# Adjusting the strain along [0001] under uniaxial stress to reach a required mean nearest-neighbour distance of SiC (wurtzite)

The question is at which strain along [0001] under uniaxial stress the mean nearest-neighbour distance of SiC (wurtzite) reaches 1.8774 Å, within 0.0003 Å. This is answered by calculations with Vashishta in LAMMPS 22 Jul 2025. The available settings are limited to -2.4, -1.2, 0, +1.2 and +2.4 %.

A first calculation was made at 0 %, giving 1.8762 Å. The value so far is too low. Since stretching a crystal usually moves its atoms apart, the next run uses +2.4 %, which gives 1.8783 Å. A straight line through the last two runs reaches the target at about +1.4 %. The nearest available setting is +1.2 %, which gives 1.8776 Å. This falls within the tolerance, so the search is complete after three runs.

Each of the runs discussed above is collected in the table that follows, ordered as they were run.

```
strain (%)  mean nearest-neighbour distance (Å)
0                                        1.8762
2.4                                      1.8783
1.2                                      1.8776
```